To find a crystal among 11 nitrogen-doped crystals whose substitution energy equals 2.2 eV within 0.3 eV, we calculated the substitution energy candidate by candidate using SevenNet-0 in SevenNet. The following table gives, for each candidate, the change in volume per atom known from earlier calculations.

| candidate | crystal structure | defect | change in volume (%) |
|---|---|---|---|
| SiC | P3m1 | N-doped, cell of 40 atoms | -0.451 |
| CaCuO2 | P4/mmm | N-doped, cell of 32 atoms | 0.206 |
| Ba2ZrHfO6 | P4/mmm | N-doped, cell of 30 atoms | 0.783 |
| LuScSi2O7 | C2 | N-doped, cell of 33 atoms | 0.239 |
| Si3GeO8 | Cmmm | N-doped, cell of 48 atoms | 0.293 |
| Na2SO4 | Fddd | N-doped, cell of 28 atoms | 1.624 |
| TaNb3O8 | Cmmm | N-doped, cell of 24 atoms | 0.399 |
| Mg2Zn3O5 | R3m | N-doped, cell of 30 atoms | 0.350 |
| Ba2ScTaO6 | Amm2 | N-doped, cell of 30 atoms | -0.016 |
| Hf4BC3 | Pm-3m | N-doped, cell of 32 atoms | -1.312 |
| Na2BiSbO4 | C2 | N-doped, cell of 32 atoms | -1.092 |

For nitrogen-doped crystals, a larger change in volume per atom has mostly been found alongside a higher substitution energy in earlier results, which informed the order in which candidates were examined. For the first candidate, N-doped SiC, we obtain a substitution energy of -1.5 eV. The value falls short of the target, and we therefore selected N-doped TaNb3O8, whose change in volume per atom of 0.399 % is larger. Its calculation gives 2.2 eV. Its value matches the target of 2.2 eV within the tolerance, so this is the crystal that was sought.